The question is which of these 12 crystals that contain boron has a bulk modulus of 80.2 GPa, within 7.0 GPa. The bulk modulus is calculated with PET-MAD-S 1.6 in UPET, one candidate at a time. Earlier calculations already provide the mean nearest-neighbour distance of all candidates:

\begin{tabular}{lrr}
\hline
candidate & structure & mean nearest-neighbour distance (Å) \\
\hline
AlInB2P4 & R3m & 2.12 \\
GaBBi2 & P3m1 & 2.49 \\
AlGaIn2B2As6 & Cm & 2.25 \\
GePbB12 & P4/mmm & 1.87 \\
Al2BAs3 & P3m1 & 2.27 \\
InB3N4 & P3m1 & 1.60 \\
LaB5C & P4mm & 1.83 \\
In3B5As8 & Pm & 2.13 \\
Al3GaB2N6 & P3m1 & 1.73 \\
In3BN4 & P-43m & 1.83 \\
Nb2BP & P6\_3/mmc & 2.36 \\
InB5Sb4As2 & P3m1 & 2.22 \\
\hline
\end{tabular}

For crystals that contain boron, earlier results link a larger mean nearest-neighbour distance to a lower bulk modulus in most cases. This is used to pick the next candidate. The first candidate is InB3N4, with a bulk modulus of 249.5 GPa. Too high. The next candidate is AlGaIn2B2As6, whose mean nearest-neighbour distance is larger at 2.25 Å, and it gives 75.2 GPa. This is close enough to 80.2 GPa, and the search ends here after two runs.